At what pressure does TiCu (P4/nmm) have a minimum optical phonon frequency of 178 cm⁻¹, to within 1 cm⁻¹? I find out with calculations in LAMMPS, using EAM. Only the settings 0, 1.5, 3 and 6 GPa are open to calculation.

The first run, at 1.5 GPa, gives 171 cm⁻¹. That is too low, and one run does not show which way to go, so I make a second run at 6 GPa. It gives 180 cm⁻¹. Since 1.5 GPa and 6 GPa bracket the target, I try 3 GPa, which lies between them, and get 174 cm⁻¹. I end the search without a match. Between 3 GPa and 6 GPa, two neighbouring settings, the result passes 178 cm⁻¹, yet both fall outside the tolerance. Of the two, 6 GPa comes closest with 180 cm⁻¹. Interpolating linearly, I place the target at about 5.0 GPa.